In this example we had 13 films with (100) faces that contain germanium and wanted to find one with a work function of 4.400 eV, within 0.030 eV. We calculated the work function with PBEsol in Quantum ESPRESSO, one candidate at a time. The mean nearest-neighbour distance of each candidate was already known from earlier calculations. We listed these values in the table below.

```
candidate        crystal structure                     film  mean nearest-neighbour distance (Å)
SrZnCuGe2(100)               I-4m2                    4.2 Å                               2.5836
NiPdGe2(100)                Pmn2_1                    5.2 Å                               2.3532
HfTiCu2Ge2(100)               I4mm                    7.4 Å                               2.5404
CoPdGe2(100)                Pmn2_1                    8.5 Å                               2.3418
NiGe(100)                     Pnma                   10.6 Å                               2.3420
MgMnGe(100)                 P4/nmm                    5.7 Å                               2.5253
TiGe2(100)                    Fddd                    7.5 Å                               2.5481
TiVSi3Ge(100)                   C2                    4.1 Å                               2.4918
Mn2RuGe(100)                  Ama2                    4.1 Å                               2.4728
Ge5Se2O8(100)                    –  11 Å, Se at the surface                               1.9709
Hf3Ge2(100)                 P4/mbm                    3.6 Å                               2.7340
YCo2Ge2(100)                I4/mmm                    3.9 Å                               2.3878
HfNiGe2(100)                Pmn2_1                    3.9 Å                               2.4642
```

Among films with (100) faces that contain germanium, a larger mean nearest-neighbour distance had mostly gone together with a smaller work function in earlier results. This pattern helped us decide which candidate to try.

Our first calculation was for Ge5Se2O8(100), which gave 4.673 eV. The result was above the target. We therefore picked CoPdGe2(100), with a larger mean nearest-neighbour distance of 2.3418 Å, and got 4.578 eV. Since the value was too high, the next candidate needed a larger mean nearest-neighbour distance. We took HfNiGe2(100) (2.4642 Å), which gave 4.550 eV. This was too high, so next we chose a crystal with a larger mean nearest-neighbour distance: TiGe2(100), whose mean nearest-neighbour distance is 2.5481 Å. It gave 4.077 eV. The last two results defined a straight line, which met the target at a mean nearest-neighbour distance of about 2.4908 Å. We chose TiVSi3Ge(100) (2.4918 Å) as the closest match and obtained 4.417 eV. The value lay within the tolerance, so this crystal was the one, and the search was complete after five runs.